Which of 9 sheets that contain sulfur has an electron affinity of 4.14 eV, within 0.05 eV? The electron affinity is calculated with PBE+D3(BJ) in VASP, one candidate at a time. From earlier calculations, the band gap is already known for each candidate:

```
candidate                 form  band gap (eV)
Hf3TiSe7S             2 layers           0.30
Pt3SnSe6S2        single layer           0.88
Pt5Se8S2              2 layers           0.30
GeS2                  3 layers           1.23
Zr2PtSnS8         single layer           0.96
W2MoSe2S4         single layer           1.75
MoS2        parallel, S over S           1.57
LaBiS2O               2 layers           0.66
Mo2SeS3           single layer           1.71
```

For sheets that contain sulfur, the band gap and the electron affinity mostly move in opposite directions in earlier results, with a larger band gap going with a smaller electron affinity. The choice below follows this.

Starting with GeS2, the result is 4.40 eV. Too high. A larger band gap is needed, so MoS2 (1.57 eV) is next, giving 4.11 eV. This crystal matches the target of 4.14 eV within the tolerance, so it is the one we were looking for.